Screening crystals that contain iron for a wanted volume per atom

Goal: among 14 crystals that contain iron, find one with a volume per atom of 10.3 Å³ (tolerance 0.1 Å³). Each candidate is calculated separately in VASP at the PBEsol level.

For each candidate the table gives the mean atomic mass, which is known beforehand.

| candidate | structure | mean atomic mass (u) |
|---|---|---|
| Ta2FeRu | P4/mmm | 130 |
| NdFeNi4 | P-6m2 | 72 |
| MnFe2BiO6 | R3 | 47 |
| Fe2CoPt | Cmcm | 91 |
| Fe2CoPd | P3m1 | 69 |
| MnFe2Pd3 | Pmmm | 81 |
| Fe2Ni9Pt | P4/mmm | 70 |
| Li3Fe3TeO8 | R-3m | 30 |
| Fe2Si | P6_3/mmc | 47 |
| FeCo | Cmmm | 57 |
| FeRu | Cmmm | 78 |
| ZnFeB8 | C2/m | 21 |
| LiLa2FeO6 | R-3 | 44 |
| SrFeCuO3 | P2/m | 43 |

Earlier results for crystals that contain iron show that those with a higher mean atomic mass mostly have a larger volume per atom. This guides the choice.

First candidate: LiLa2FeO6, with a volume per atom of 11.0 Å³. Since the value is too high, a crystal with a lower mean atomic mass is chosen next. This is Li3Fe3TeO8, with 30 u, and it gives 10.3 Å³. This is the crystal that was looked for, so the search stops here.